Using r2SCAN in VASP, I searched for the biaxial strain in the (001) plane at which InBN2 (P-4m2) has a volume per atom of 9.62 Å³, with a tolerance of 0.02 Å³. Because the available runs cover just -3, -2, -1 and 0 %, the question can only be answered to the resolution of these settings.

I started at 0 %, which gives 10.03 Å³. It is known that stretching a crystal usually gives it more volume. As the result up to this point was too high, this pointed towards −2 %, which gave 9.77 Å³. A straight line through the last two runs reaches the target at about −3.2 %. The nearest available setting is −3 %, which gives 9.63 Å³. Since this is within the tolerance, the search stopped at this point, having taken three runs.